This section describes how I searched for the biaxial strain in the (001) plane at which the density of SrSe (rock salt) equals 4.69 g/cm³ within 0.01 g/cm³, with calculations at the PET-OMat-S level in UPET 0.3.1. Only -3.6, -2.4, -1.2 and 0 % can be used as settings.

At 0 %, the first calculation yields 4.42 g/cm³.

I found the value to be too low. As stretching a crystal usually lowers its density, the next setting to try was -1.2 %, and it gave 4.51 g/cm³.

A linear estimate from the last two points gives about -3.6 %, so I chose the nearest available setting, -3.6 %. This yields 4.69 g/cm³.

This falls within the tolerance, which ends the search after three runs.